Using SIESTA with PBE, 12 films with (111) faces are screened one at a time for a work function of 4.399 eV, within 0.060 eV.

Below are the candidates with their mean nearest-neighbour distance, obtained in earlier calculations.

| candidate | crystal structure | film | mean nearest-neighbour distance (Å) |
|---|---|---|---|
| Y2In3Pd3(111) | – | 11 Å, Pd at the surface | 2.8777 |
| NiSi2(111) | fluorite | 9.4 Å | 2.3377 |
| NiAu3(111) | Cu3Au type | 11.5 Å | 2.7953 |
| CdAu3(111) | Cu3Au type | 7.3 Å | 2.9753 |
| Nb3Sn(111) | Cu3Au type | 9.6 Å | 2.8754 |
| PdPt3(111) | Cu3Au type | 6.9 Å | 2.7736 |
| In2Pt(111) | antifluorite | 14.9 Å | 2.8081 |
| Y2In3Pb3(111) | – | 11 Å, Pb at the surface | 3.2343 |
| Ti4Ni3W2(111) | – | 10 Å, W at the surface | 2.4473 |
| In3Sn(111) | – | 9 Å, Sn at the surface | 3.1656 |
| Ru(111) | fcc | 8.7 Å | 2.6124 |
| NiCu3(111) | Cu3Au type | 6.1 Å | 2.5167 |

Guided by earlier results for films with (111) faces, where a larger mean nearest-neighbour distance mostly came with a smaller work function, the search picks candidates accordingly.

Run 1: Y2In3Pd3(111), with 3.000 eV.

Too low. Moving to a smaller mean nearest-neighbour distance, the next candidate is NiSi2(111) (2.3377 Å), which gives 4.431 eV.

This is the crystal the search was looking for, so it ends here.